The question here is which thickness of a film with (10-10) faces gives InAs (wurtzite) an electron affinity of 4.10 eV, within 0.04 eV. It is answered by a series of LDA calculations in VASP 6.6.1. Structural relaxation was done separately, with PBE, before the properties were calculated. Calculations are available only at the settings 3.8, 7.5, 11.3 and 15.1 Å.

The search begins at 15.1 Å, where the result is 4.82 eV. First run: extreme setting, value too high. Only the settings on one side remain, so 7.5 Å comes next. Result: 4.45 eV.

The last step went in the right direction but not far enough, so the next run is made further on, at 3.8 Å. It gives 4.08 eV. Since this value is within the tolerance of the target value, no further runs are needed.